This entry identifies which of 12 crystals that contain silicon has a density of 8.7 g/cm³, within 0.3 g/cm³. It calculates the density for one candidate at a time with r2SCAN in the unnamed plane-wave code.

For every candidate, the mean atomic mass is already known and appears in the table.

```
candidate	structure	mean atomic mass (u)
Mo2SiC	R-3m	58
Nb6AlSiC4	P-6m2	55
Si7Ge	R3m	34
W4SiGe7	Imm2	106
SiPb5C2	P3m1	136
SiGe	Imm2	50
Si3Ge	C2/m	39
Si2Ge2SnC	P3m1	55
ZrSiGe2O8	Cmmm	33
Rh2SiGe	Pmc2_1	77
TiTa3Si6Ge2	C2	75
Si5Ge4C	R3m	44
```

In earlier results for crystals that contain silicon, the density is mostly higher when the mean atomic mass is higher. The candidates are chosen with this in mind.

1. The first candidate is SiPb5C2. Its density is 9.7 g/cm³.
2. That is too high, so the next candidate has a lower mean atomic mass: Rh2SiGe, with a mean atomic mass of 77 u. It gives 8.9 g/cm³.

This crystal meets the target of 8.7 g/cm³, so no further candidate follows.